# Which pressure gives Li5BiO (F-43m) the volume per atom we want

The question is at which pressure the volume per atom of Li5BiO (F-43m) reaches 13.601 Å³, within 0.200 Å³. I answer it with PBE+D3(BJ)+SOC calculations in SIESTA. I can run the calculations at 0, 2, 4 and 8 GPa and at no other settings.

I start at 0 GPa and get 16.606 Å³. The value so far is too high. Since pressure lowers the volume per atom, I move to 2 GPa, which gives 15.539 Å³. Going by a straight line through the last two points, the target lies at about 5.6 GPa. So I take 4 GPa, the nearest setting, which gives 14.728 Å³. A straight line through the last two runs reaches the target at about 6.8 GPa. The nearest setting available is 8 GPa, and it gives 13.521 Å³. That result is close enough to 13.601 Å³, and the search ends after four runs.